## How to set the biaxial strain in the (0001) plane so that SrHgO2 (R-3m) reaches a chosen density

The question is at which biaxial strain in the (0001) plane the density of SrHgO2 (R-3m) reaches 6.61 g/cm³, within 0.01 g/cm³. I answered it with r2SCAN calculations in GPAW. You can't pick an arbitrary value here. Runs are possible only at -1.5, -0.75, 0, +0.75 and +1.5 %.

I started at +1.5 %, which gives 6.39 g/cm³. At this point the result is too low. The physics helps here: stretching a crystal usually lowers its density. So 0 % is the sensible next step, and it returns 6.54 g/cm³. A linear estimate from the last two runs says about -0.70 %. So the next run is at -0.75 %, the nearest available, giving 6.61 g/cm³. The result is within the tolerance around the target, which ends the search after three runs.

Here is the full list of runs, in the order I ran them:

```
strain (%)  density (g/cm³)
1.5                    6.39
0                      6.54
-0.75                  6.61
```